# Selecting from crystals that contain silicon by their mean nearest-neighbour distances

Which of 12 crystals that contain silicon has a mean nearest-neighbour distance of 2.4529 Å, within 0.0300 Å? To answer this, r2SCAN calculations are run in the unnamed code on one candidate after another. For all candidates the mean atomic mass is available in advance, as shown below.

| candidate | mean atomic mass (u) |
|---|---|
| MgCo6Si5Ge (P-6m2) | 45.5 |
| SiSeS (P4/mbm) | 46.4 |
| ZrNiPtSi2 (I-4m2) | 80.2 |
| NbWSi2 (Immm) | 83.2 |
| TiSiN2O (P2_1) | 24.0 |
| TaVSi4 (P6_222) | 57.4 |
| Co3Pd2Si10 (C2/m) | 44.7 |
| Zr2HfTiSi8 (Cm) | 52.8 |
| Zr2Ti2SiGe (Amm2) | 63.1 |
| CoNiPdRuSi8 (R3m) | 45.8 |
| Si3GeSn2 (F222) | 65.7 |
| Nb2Si3C5 (Imm2) | 33.0 |

Among crystals that contain silicon, earlier results show that those with a higher mean atomic mass mostly also have a larger mean nearest-neighbour distance. This trend guided the choice of candidates.

1. The search begins with Zr2Ti2SiGe, for which the calculation gives 2.6510 Å.
2. With the result too high, Zr2HfTiSi8 is chosen next for its lower mean atomic mass of 52.8 u. It gives 2.5375 Å.
3. The value exceeds the target, and the search therefore moves to a lower mean atomic mass. For SiSeS, with a mean atomic mass of 46.4 u, the result is 2.4411 Å.

At 2.4411 Å, SiSeS falls within the tolerance, and it is taken as the answer. In all, three runs were needed.